The aim is to establish the strain along [100] under uniaxial stress for which the volume per atom of MgZnO2 (P4/mmm) lies within 0.010 Å³ of 9.839 Å³. To this end, runs at several settings were made with PBE in ABINIT 10.8.3. The available settings are restricted to -4.5, -3, -1.5 and 0 %, and no intermediate values can be computed.

The search begins at 0 %, where the value obtained is 9.907 Å³.

The value obtained so far is too high. Since stretching a crystal usually gives it more volume, the next run is made at -1.5 %, which gives 9.835 Å³.

The result is thus close enough to the target, and the search is complete after two runs.

Exactly 9.839 Å³ would, on interpolation between the runs, correspond to a setting of about -1.42 %.